A band gap of 1.76 eV, within 0.07 eV, was sought among 12 crystals that contain silver by calculating one candidate at a time with r2SCAN in VASP 6.6.1. The following table gives the formation energy of the candidates, taken from earlier calculations.

```json
[
  {"candidate": "TlAgTe (Cmcm)", "formation energy (eV/atom)": -0.25},
  {"candidate": "CoAg (R-3m)", "formation energy (eV/atom)": 0.41},
  {"candidate": "AlGa3Ag4S8 (C2)", "formation energy (eV/atom)": -0.71},
  {"candidate": "AgCl (zinc blende)", "formation energy (eV/atom)": -0.57},
  {"candidate": "CuAgAuSn (P3m1)", "formation energy (eV/atom)": 0.07},
  {"candidate": "Li2AgBi (F-43m)", "formation energy (eV/atom)": -0.41},
  {"candidate": "InAg2Au (P4/mmm)", "formation energy (eV/atom)": -0.11},
  {"candidate": "Cu3Ag9Sn4 (Pm)", "formation energy (eV/atom)": 0.06},
  {"candidate": "InCdAgSe3 (Cc)", "formation energy (eV/atom)": -0.59},
  {"candidate": "Rb2TaAgS4 (Fddd)", "formation energy (eV/atom)": -1.24},
  {"candidate": "Ti2InAgO6 (I-42m)", "formation energy (eV/atom)": -2.37},
  {"candidate": "Ag2PdO2 (Immm)", "formation energy (eV/atom)": -0.35}
]
```

Earlier results for crystals that contain silver show that those with a higher formation energy mostly have a smaller band gap. This relation was used to guide the choice of candidates. The calculation for Rb2TaAgS4, taken first, gave 2.85 eV. The target having been exceeded, Li2AgBi was chosen for its higher formation energy of −0.41 eV/atom. Its calculation gave 0.00 eV. The two most recent results, joined by a straight line, point to a formation energy of roughly −0.92 eV/atom. AlGa3Ag4S8, with −0.71 eV/atom, is the nearest remaining candidate, and its calculation gave 1.75 eV. Since the result corresponds to the target of 1.76 eV, this crystal was taken as the one sought.